The question is which shear strain between [110] and [001] gives ZnTe (zinc blende) a minimum direct gap of 2.08 eV, within a tolerance of 0.01 eV. Each step is a calculation with HSE06, carried out in VASP 6.6.1. Runs are available at 0, +1.2, +2.4 and +3.6 % and at no other settings.

A first calculation at 0 % yields 2.17 eV. The search began at the edge of the range, where the result turned out too high. That narrowed the options to settings on one side only, and the following run, with +2.4 %, gives 2.08 eV. This result is close enough to the target of 2.08 eV, and the search stops.